Calculations with SevenNet-0 in SevenNet were made, one candidate at a time, to find which of 14 crystals that contain scandium reached a maximum zone-centre phonon frequency without LO shift of 679 cm⁻¹, within 30 cm⁻¹.

The table below lists the volume per atom of the candidates, as obtained in earlier calculations.

```
candidate,volume per atom (Å³)
Sc2ZrPbO6 (P4/mmm),13.0
ScGaInN3 (I4mm),12.2
Sc4HgPb (P-6m2),23.5
NaSc2AuO4 (C2/m),14.4
Ca2ScTaO6 (P4/mmm),13.2
LiSc2Ru (Heusler),17.5
ScInO3 (P2/m),12.3
YSc3In2B3N9 (P31m),11.3
ScGa3Ge2S8 (C222),20.4
YScB2N4 (Cm),12.3
ScNi2Si2 (I4/mmm),13.9
ScTaPb2O6 (Amm2),14.2
LaScGa2O6 (P4/mmm),11.4
ScAlGaN3 (I4mm),10.0
```

Among crystals that contain scandium, earlier results had shown that a larger volume per atom was mostly accompanied by a lower maximum zone-centre phonon frequency without LO shift. I used this to choose the next candidate.

The first candidate was Sc4HgPb, whose maximum zone-centre phonon frequency without LO shift came out as 204 cm⁻¹. As the result lay below the target, LiSc2Ru was taken next for its smaller volume per atom of 17.5 Å³, and it gave 341 cm⁻¹. To bring the value up, the search moved to a smaller volume per atom: Ca2ScTaO6, with 13.2 Å³, gave 809 cm⁻¹. From the last two results, a straight line suggested a volume per atom of about 14.4 Å³. Among those left, NaSc2AuO4 was nearest at 14.4 Å³, and its result was 685 cm⁻¹. It was thus the crystal the search had aimed at, and no further candidates were examined.